# Selecting one of the crystals of space group P3m1 that contain nitrogen by its band gap

Aim: to find which of 10 crystals of space group P3m1 that contain nitrogen has a band gap of 3.099 eV, within 0.090 eV. The band gap is calculated with revPBE in ABINIT, one candidate at a time. Structural relaxation preceded these calculations and was done with PBEsol. The candidates with their known mean atomic mass are as follows.

```
candidate  mean atomic mass (u)
AlGaInN3                     42
ScAlInN3                     38
Al2GaN3                      28
Al2GaInN4                    37
Al2InN3                      35
InAlN2                       42
YAl2N3                       31
ScAl2N3                      23
GaAlN2                       31
Ti2W3CN4                     72
```

Among crystals of space group P3m1 that contain nitrogen, earlier calculations indicate that a higher mean atomic mass usually goes with a smaller band gap, and the search is guided accordingly.

The search starts with AlGaInN3, which gives 0.685 eV. The result falls short of the target. The next candidate therefore has a lower mean atomic mass: ScAl2N3 (23 u), which gives 3.010 eV. The result matches the target of 3.099 eV, so this crystal is the one looked for, found after two runs.